## Search over thickness of a film with (010) faces for a target surface energy in TiSi (Cmmm)

We looked for the thickness of a film with (010) faces at which TiSi (Cmmm) has a surface energy of 1.34 J/m², to within 0.01 J/m², using PBEsol in Quantum ESPRESSO. Runs were only possible at 4.1, 6.2, 8.2 and 10.3 Å.

The first run, at 8.2 Å, gave 1.39 J/m². Too high. With only one point the direction was unclear, so we ran a second calculation at 6.2 Å, which gave 1.34 J/m². This was close enough to 1.34 J/m², which ended the search after two runs.